Which of the crystals of space group P4/mmm has the wanted shear modulus

The task is to pick from 11 crystals of space group P4/mmm one whose shear modulus is 54.6 GPa, to within 4.0 GPa. I run r2SCAN calculations in VASP 6.6.1 for one candidate after another.

For each candidate I already know the mean nearest-neighbour distance from earlier calculations:

| candidate | mean nearest-neighbour distance (Å) |
|---|---|
| NiRu | 2.5704 |
| K2ICl | 3.3813 |
| BaSrHf2O6 | 2.2288 |
| Sn2TeS | 3.0626 |
| GeSnSe2 | 2.9143 |
| GaInAs2 | 2.7911 |
| HgPbTe2 | 3.1644 |
| KLaTi2O6 | 2.1009 |
| NiPd2Sn | 2.7667 |
| La2PN | 2.8652 |
| KHf2BiO6 | 2.2004 |

Earlier results for crystals of space group P4/mmm show that those with a larger mean nearest-neighbour distance mostly have a lower shear modulus. I use this to choose the next candidate. I start with GeSnSe2, whose shear modulus comes out as 37.6 GPa. Too low. I move to a smaller mean nearest-neighbour distance and choose NiPd2Sn (2.7667 Å), which gives 68.7 GPa. The straight line through the last two results crosses the target at a mean nearest-neighbour distance of about 2.8336 Å. I therefore calculate La2PN (2.8652 Å), which gives 57.2 GPa. This is the crystal I was looking for, found after three runs.